Calculations with PBEsol in VASP are used to establish the share of Hf replaced by Nb that gives HfB2 (P6/mmm) a lattice parameter a of 3.1037 Å, to within 0.0020 Å. Only the settings 0, 25, 50, 75 and 100 % can be used for runs.

The first run, at 50 %, gives 3.1095 Å. This is too high. Since one run does not show which direction to take, a second run is made at 75 %, giving 3.1047 Å. With this result inside the tolerance, the search is complete after two runs.